The aim was to find, among 9 crystals of space group Pnma, a crystal with a band gap of 3.2 eV within 0.2 eV. Calculations used r2SCAN+D3(BJ) in the unnamed code, one candidate after another. The candidates and their mean nearest-neighbour distance, taken from earlier calculations, are given below.

```
candidate  mean nearest-neighbour distance (Å)
LaScO3                                    2.15
MoSeS                                     2.44
TiSi                                      2.46
H4CN2O                                    1.07
H9C14I                                    1.18
Ba2SiO4                                   1.93
BiTeBr                                    3.00
BiSeBr                                    2.84
CO                                        1.13
```

We guided the choice by a trend seen in earlier results for crystals of space group Pnma. Those with a larger mean nearest-neighbour distance mostly show a smaller band gap. For MoSeS, the first candidate, the band gap is 1.0 eV. The result falls short of the target. Ba2SiO4, with its smaller mean nearest-neighbour distance of 1.93 Å, gives 5.4 eV. A straight line through the last two results points to a mean nearest-neighbour distance near 2.19 Å. The nearest candidate left is LaScO3 (2.15 Å), and it gives 4.5 eV. The search ended without a match. From the results so far and the search rule, the wanted crystal should have a mean nearest-neighbour distance between 2.15 Å and 2.44 Å. None of the untried candidates lies in this range. The closest result was that of LaScO3, with 4.5 eV.